Among 10 films that contain cadmium, we look for an ionisation energy of 7.589 eV, within 0.040 eV, and run LDA in VASP 6.6.1 on one candidate at a time. The following table collects the band gap of the candidates, taken from earlier calculations.

| candidate | crystal structure | film | band gap (eV) |
|---|---|---|---|
| Cd2SeS(110) | P4/mmm | 5.5 Å | 0.6 |
| CdF2(110) | fluorite | 9.4 Å | 2.9 |
| Cd3TeSe2(10-10) | – | 11 Å, Te at the surface | 0.7 |
| CdHgAsI(11-20) | R3m | 8.9 Å | 1.1 |
| Cd2TeSe(11-20) | P3m1 | 8.8 Å | 1.5 |
| Zn2CdHg2Te5(010) | Cm | 8.8 Å | 1.1 |
| ZnCdHgS3(010) | Imm2 | 7.9 Å | 1.2 |
| MgZn3CdS5(11-20) | R3m | 5.8 Å | 2.5 |
| Cd3Se2S(10-10) | – | 11 Å, S at the surface | 1.2 |
| Zn2CdTe3(11-20) | P3m1 | 8.7 Å | 1.6 |

The choice follows a trend in earlier results for films that contain cadmium: a larger band gap usually comes with a higher ionisation energy.

1. Our first calculation, on Cd2TeSe(11-20), returns 5.735 eV.
2. Too low. The next candidate, CdF2(110), has a larger band gap (2.9 eV) and yields 7.581 eV.

This crystal is the one the search looks for, so it ends here.